Among 10 crystals of space group R3m, a crystal is sought with a density of 4.04 g/cm³, within a tolerance of 0.10 g/cm³. The density of each candidate is calculated in turn with PET-OMat-S+D3(BJ), using UPET. The mean atomic mass of each candidate, already known, is listed in the following table.

```
candidate    mean atomic mass (u)
Al7GaTe4Se4                 67.81
CdS                         72.23
AlGa4P5                     46.07
Hf2AgIrSn2                 149.08
Ga3In2N5                    50.88
LiYNCl                      36.33
LiScSe2                     52.46
Mg5TeSe2S2                  47.12
Li2Sc2Te3Se                 70.70
Cd3HgTe3S                  119.08
```

Among crystals of space group R3m, a higher mean atomic mass has in earlier results mostly gone together with a higher density. The search draws on this tendency.

The search begins with Cd3HgTe3S, whose density is calculated to be 6.16 g/cm³. This result is too high, so a crystal with a lower mean atomic mass is taken next: CdS, with a mean atomic mass of 72.23 u. It gives 4.76 g/cm³. On a linear estimate, the target should be met at a mean atomic mass near 48.14 u. Mg5TeSe2S2, with a mean atomic mass of 47.12 u, is the nearest of the remaining crystals and gives 3.05 g/cm³. A straight line through the preceding two results meets the target at a mean atomic mass of approximately 61.66 u. The candidate closest to this is Al7GaTe4Se4, with 67.81 u, and it yields 4.11 g/cm³. This identifies the crystal sought, and the search concludes after four runs.